This search targets a mean nearest-neighbour distance of 1.949 Å, within 0.001 Å, for AlBiO3 (R3c). The variable is the biaxial strain in the (0001) plane, and r2SCAN calculations in VASP 6.6.1 supply each value. Runs are available at -2.25, -1.5, -0.75 and 0 % and at no other settings.

We begin at 0 % and obtain 1.961 Å.

The value so far is too high. Since stretching a crystal usually moves its atoms apart, the search moves to -1.5 %, which gives 1.951 Å.

The last step goes the right way but not far enough, so the next run moves further, to -2.25 %, and gives 1.946 Å.

The search ends without a match. Settings -2.25 % and -1.5 % bracket the target of 1.949 Å, yet both miss it by more than the tolerance. The nearer result belongs to -1.5 %, at 1.951 Å, and a straight line through the two results crosses the target at about -1.80 %.